The task was to find the biaxial strain in the (0001) plane that brought the in-plane stress of Mn2TeSe (P-6m2) to -1.09 GPa, within 0.20 GPa. Each run was a PBE calculation done in GPAW 26.7.0. We restricted ourselves to -2.4, -1.2, +1.2 and +2.4 %, because no calculations could be carried out at any other setting.

At -2.4 %, the first calculation gave -2.08 GPa. At this point the value was too low. We knew that more stretching needs more tensile stress, so we chose +1.2 % as the next setting, on the side that this pointed to. It gave 1.02 GPa. From the last two points, a straight line gave about -1.3 % for the target. The nearest available setting was -1.2 %. It gave -1.03 GPa. This was within the tolerance, so the search stopped here.